Which biaxial strain in the (0001) plane gives GaIn3Se3S (P3m1) a minimum direct gap of 0.830 eV, to within 0.020 eV? We find out by calculating with GLLB-SC in GPAW. We take the crystal structures as relaxed beforehand with PBE+D3(BJ), and compute everything here on top of them. We can only run calculations at -1, -0.5, 0, +0.5 and +1 %, so those are the settings we have to work with.

Running first at 0 %, we get 1.073 eV. We're above the target, but with a single run we can't tell which direction helps. So we run at -1 % and get 1.313 eV. Fitting a straight line to the last two results, we land at roughly +1.01 %. The closest setting is +1 %, and there we get 0.840 eV. Close enough: the result sits within the tolerance, so the search ends here.